# Dependence of the minimum direct gap of HfGeO4 (I4_1/a) on strain along [110] under uniaxial stress

A target minimum direct gap of 5.866 eV, with a tolerance of 0.010 eV, is set for HfGeO4 (I4_1/a). The required strain along [110] under uniaxial stress is located by calculations with HSE06@PBE in GPAW. All structures had previously been relaxed using PBE. The available settings are limited to 0, +0.75, +1.5 and +2.25 %.

The first run, at 0 %, gives 5.940 eV.

The first run was made at one end of the available settings, and its value was too high. Only settings on one side remain, so +1.5 % was run next. It gave 5.840 eV.

The target is enclosed by the runs at 0 % and +1.5 %, so +0.75 % is calculated next and gives 5.895 eV.

No setting gives a result within the tolerance. The target of 5.866 eV lies between the results for the neighbouring settings +0.75 % and +1.5 %, but neither is close enough. The closest is +1.5 %, with 5.840 eV. A straight line between the two results reaches 5.866 eV at about +1.15 %.